Calculations with PET-OMat-S+D3(BJ) in UPET 0.3.1 locate the share of Al replaced by In that brings the shear modulus of AlN (zinc blende) to 80 GPa, within 4 GPa. The runs are restricted to 0, 25, 50, 75 and 100 %.

At 0 % the result is 127 GPa.

With the first run at the end of the range already too high, the remaining candidates lie on one side. Of these, 50 % comes next and gives 79 GPa.

The target of 80 GPa is thus met within the tolerance.

Interpolation between the runs places the exact value of 80 GPa at about 49.0 %.